For SiO2 (rutile), a volume per atom of 7.80 Å³ is wanted, within 0.03 Å³. The pressure that gives it is found from PBE calculations in the unnamed code. No settings other than -2, 0, 0.9, 2.1, 4.5, 9, 15 and 22.5 GPa can be used for the runs.

First, 0 GPa is tried. It gives 8.05 Å³. The present value is too high. The side to search is set by a known relation: pressure lowers the volume per atom. Accordingly 4.5 GPa is used. It yields 7.91 Å³. A straight line through the last two runs reaches the target at about 8.04 GPa. The nearest available setting is 9 GPa. It gives 7.80 Å³. The result is close enough to 7.80 Å³, and the search is complete.